We ask at which biaxial strain in the (10-10) plane the volume per atom of AlSb (wurtzite) reaches 28.508 Å³, within 0.070 Å³, and answer this with PBEsol calculations in GPAW 26.7.0. It should be kept in mind that the calculations were restricted to -2, -1, 0, +1 and +2 %.

Starting at -1 %, the result is 28.709 Å³.

The current value is too high, and the physics offers a clear guide here: stretching a crystal usually gives it more volume. Following this, the search turns to -2 %, where the value is 28.335 Å³. The settings -2 % and -1 % are neighbours in the available range, and the target of 28.508 Å³ lies between their results, yet neither result falls within the tolerance. The closest is -2 %, with 28.335 Å³. A straight line between the two results would reach the target at about -1.5 %.